Target: a transverse strain of −0.154 % for Cu4GeSnTe6 (Cm), within 0.030 %, reached by adjusting the strain along [010] under uniaxial stress. Method: PBEsol, in VASP. Calculations are available only at the following settings: -1, -0.5, +0.5 and +1 %.

Run 1 is made at +1 %. It gives −0.299 %.

The present result is too low, and a crystal that is stretched in one direction usually shrinks across it. This points to +0.5 % as the next setting. There the value comes out at −0.149 %.

The deviation from the target is now within the tolerance. The search therefore ends after two runs.

If the runs are interpolated, the setting for exactly −0.154 % comes out at roughly +0.517 %.